Selecting a crystal with a target minimum optical phonon frequency from crystals that contain phosphorus

Calculations with PBEsol in VASP 6.6.1 are used to search 13 crystals that contain phosphorus for one whose minimum optical phonon frequency comes to 20.84 cm⁻¹, allowing a deviation of 4.00 cm⁻¹, with one candidate calculated at a time. The mean nearest-neighbour distance of each candidate, known from earlier calculations, is listed in the following table.

| candidate | structure | mean nearest-neighbour distance (Å) |
|---|---|---|
| Na2Mg2SbP | P4mm | 2.8047 |
| Ga2Sb2AsP3 | Pm | 2.4102 |
| Hf3P2S3 | P-62m | 2.5372 |
| Ga2InAsP2 | I-4m2 | 2.4175 |
| Al3Ga2P5 | I-4m2 | 2.3628 |
| BaCa2AsP | P4mm | 2.8427 |
| B4SbAsP2 | Pmm2 | 2.0244 |
| Al7GaP8 | Pm | 2.3637 |
| AlGaB2P4 | P-42m | 2.1063 |
| Al3Ga2As3P2 | Cm | 2.3919 |
| GaInBiP | Pmm2 | 2.5468 |
| Ga2In2SbP3 | Amm2 | 2.4633 |
| In3AsPN | Imm2 | 2.3982 |

Among crystals that contain phosphorus, a larger mean nearest-neighbour distance has mostly gone together with a lower minimum optical phonon frequency in earlier results, which provides a guide for the search.

1. The first candidate is Hf3P2S3, and its minimum optical phonon frequency is calculated to be 39.93 cm⁻¹.
2. Since this is too high, a crystal with a larger mean nearest-neighbour distance is taken next: GaInBiP, with a mean nearest-neighbour distance of 2.5468 Å, which gives 24.68 cm⁻¹.

This is accordingly the crystal that the search set out to find.